We want to find which of 12 crystals of space group P2/m has a minimum direct gap of 1.5 eV, within 0.1 eV. We calculate the minimum direct gap for one candidate at a time with LDA in CP2K.

Earlier calculations supply the mean nearest-neighbour distance for all candidates, and I list them here.

| candidate | mean nearest-neighbour distance (Å) |
|---|---|
| Sc2AlGa3N6 | 2.0999 |
| As4Te4SeS | 2.7493 |
| Y2AlInN4 | 2.2322 |
| Sc2GaInN4 | 2.1937 |
| ScGa2InN4 | 2.1403 |
| BiSbTeSe2 | 2.8852 |
| Y2ScInN4 | 2.3092 |
| ScAgI4 | 2.8631 |
| ScAl2InN4 | 2.0896 |
| Y2AlGaN4 | 2.1939 |
| AlInCu2O4 | 1.8728 |
| GeSnS4 | 2.4375 |

To choose the next candidate, I rely on earlier results for crystals of space group P2/m: those with a larger mean nearest-neighbour distance mostly have a smaller minimum direct gap.

We start with GeSnS4, whose minimum direct gap comes out at 0.9 eV. Since the last value is too low, the next candidate is Sc2AlGa3N6, with a smaller mean nearest-neighbour distance of 2.0999 Å. We obtain 1.5 eV. The search stops here, after two runs, because this crystal meets the target closely enough.